The minimum direct gap of crystals that contain indium and how to select by it

Using PBEsol+D3(BJ) calculations in SIESTA 5.4.2, one crystal at a time, we look among 8 crystals that contain indium for a minimum direct gap of 0.26 eV, within 0.05 eV. We start from structures that had already been relaxed with r2SCAN+D3(BJ).

We begin with the mean atomic mass, already known for each candidate and collected in the table.

| candidate | structure | mean atomic mass (u) |
|---|---|---|
| GaInSe2 | P-6m2 | 85.62 |
| GaIn3Se2S2 | R3m | 79.53 |
| In2TeSe | R3m | 109.05 |
| In2SeS | Cm | 85.17 |
| GaInS3 | Cmc2_1 | 56.14 |
| In4TeSe2S | P3m1 | 97.11 |
| Ga7InSe7S | P3m1 | 74.23 |
| In4Se3S | Pm | 91.03 |

Earlier results for crystals that contain indium show that mean atomic mass and minimum direct gap mostly move in opposite directions, so that a higher mean atomic mass tends to go with a smaller value of minimum direct gap. We use this to guide the choice among the candidates.

Beginning with GaIn3Se2S2, we find 0.51 eV. Since the result is too high, we choose GaInSe2, whose mean atomic mass of 85.62 u is higher. The calculation gives 0.54 eV. The step to GaInSe2 went against the rule of thumb and away from the target. The mean atomic mass alone does not settle the matter, so we go on. We are above the target and therefore move to a higher mean atomic mass. For In4Se3S, at 91.03 u, we find 0.44 eV. A straight line through the last two results puts the target at a mean atomic mass of about 100.77 u. Of the candidates left, In4TeSe2S comes nearest with 97.11 u, and it gives 0.28 eV. This crystal is therefore the one we were looking for.